The aim here is to find the biaxial strain in the (0001) plane at which the minimum direct gap of Se (P3_121) reaches 0.294 eV, to within 0.030 eV. This was done with calculations using PBE+D3(BJ) in VASP. Because the available runs cover just -2.4, -1.2, 0, +1.2 and +2.4 %, the question can only be answered to the resolution of these settings.

The search began with a run at 0 %, giving 0.504 eV. As the value is too high and the right direction is not yet known, the next run was at +2.4 %. It gives 0.749 eV. A linear estimate from the last two runs puts the target at roughly -2.1 %, so the next run was at -2.4 %, the closest setting available. It gives 0.243 eV. With the target between the results for -2.4 % and 0 %, a run at -1.2 % was the obvious next step. It gives 0.380 eV. The search found no setting within the tolerance. The results for -2.4 % and -1.2 %, which are neighbours, lie on either side of the target of 0.294 eV. Of these, -2.4 % is closer, with 0.243 eV. By linear interpolation, the target would be reached at about -2.0 %.